Using PBE in VASP, we look for the share of Sb replaced by As that gives YSb (rock salt) a product of resistivity and mean free path of 56.027 ×10⁻¹⁶ Ω m², within 0.100 ×10⁻¹⁶ Ω m². For this question the available settings are 0, 33.3, 66.7 and 100 %, and the answer must be drawn from among them.

The search starts at 100 %, where the calculation gives 67.465 ×10⁻¹⁶ Ω m². The first run used a setting at one end of the available range, and its value came out too high. Only the settings on one side of it therefore remain, and the next is 33.3 %, which gives 56.291 ×10⁻¹⁶ Ω m². Continuing in the same direction to 0 %, since the last step fell short, we find 56.043 ×10⁻¹⁶ Ω m². That is within the tolerance. The answer is 0 %, with a value of 56.043 ×10⁻¹⁶ Ω m², found after three runs.